To establish the strain along [100] under uniaxial stress at which the net spin moment per atom of FeNi (P4/mmm) equaled 1.611 μB to within 0.003 μB, a series of PBEsol calculations was run in the unnamed code. Only the settings -3, -1.5, 0, +1.5 and +3 % were available for the calculations.

We started at +3 % and obtained 1.624 μB. With the first result too high at an end of the available range, all remaining candidates lay on a single side. 0 % was tried next and gave 1.601 μB. Drawing a straight line through the last two points gave an estimate of about +1.3 %. The nearest available setting was +1.5 %, which gave 1.616 μB. Between 0 % and +1.5 %, two adjacent settings, the result crossed the target of 1.611 μB without either value falling within the tolerance. The nearest result, 1.616 μB, was obtained with +1.5 %. By linear interpolation, the target corresponded to about +1.0 %.